Calculations with SevenNet-l3i5 in SevenNet are used to find, among 13 crystals that contain oxygen, one whose Debye temperature is 561 K within 8 K. Candidates are taken one at a time. Known values of mean atomic mass for the candidates are as follows.

| candidate | structure | mean atomic mass (u) |
|---|---|---|
| ZnSiO3 | C2/m | 28.29 |
| MgZn4HgO6 | Cm | 48.53 |
| YAsO4 | I4_1/amd | 37.97 |
| HfGe2SnO8 | P2 | 47.54 |
| SrCaIr2O6 | Amm2 | 60.81 |
| Sr2TaRuO6 | C2/m | 55.33 |
| TiCd2SnO6 | R3 | 48.74 |
| Ba2SrNb3O9 | Cmmm | 52.33 |
| BaSrZrTiO6 | Pmm2 | 46.00 |
| SrAl2Ge2O8 | P-3 | 31.91 |
| Zn3TeO6 | R3 | 41.97 |
| YTaO4 | Cmc2_1 | 55.64 |
| Ba2MnHgO4 | P4/mmm | 74.27 |

Earlier results for crystals that contain oxygen show that those with a higher mean atomic mass mostly have a lower Debye temperature. This trend, which holds for crystals that contain oxygen, guides the choice of candidates.

For Ba2SrNb3O9, the first candidate, the Debye temperature comes out at 478 K. Since the result falls short of the target, Zn3TeO6 is chosen next for its lower mean atomic mass of 41.97 u. Its value is 359 K. This goes against the rule of thumb: Zn3TeO6 lies further from the target, showing that mean atomic mass is not the whole story. The search goes on. Since the result falls short of the target, ZnSiO3 is chosen next for its lower mean atomic mass of 28.29 u. Its value is 556 K. The search therefore ends here, after three runs, with this crystal as the answer.